Calculations with PBEsol in VASP 6.6.1 are used to find at which pressure the elastic constant C11 of RbF (rock salt) comes to 73.4 GPa, within 2.0 GPa. Runs could be performed at 0, 1, 2 and 3 GPa and at no other settings.

At 0 GPa, the first run yields 61.5 GPa. With the first run placed at the extreme end of the range and its result too low, the search could only move in one direction. 2 GPa was therefore tried next, giving 84.1 GPa. The last two runs, joined by a straight line, point to about 1.1 GPa. The closest available setting, 1 GPa, gives 72.9 GPa. That result is within the tolerance, and no further runs were needed.